I looked for the thickness of a film with (110) faces at which the electron affinity of ZnTe (zinc blende) reaches 3.394 eV, within 0.030 eV, by calculating it with PBE in GPAW 26.7.0. I took the geometries from a prior relaxation with PBEsol. Only 4.3, 8.6, 13 and 17.3 Å can be used as settings.

At 13 Å, the first calculation yields 3.321 eV. The value is too low. Since one run alone does not indicate the direction, I tried 17.3 Å next and obtained 3.403 eV. The run at 17.3 Å gives 3.403 eV, which meets the target of 3.394 eV.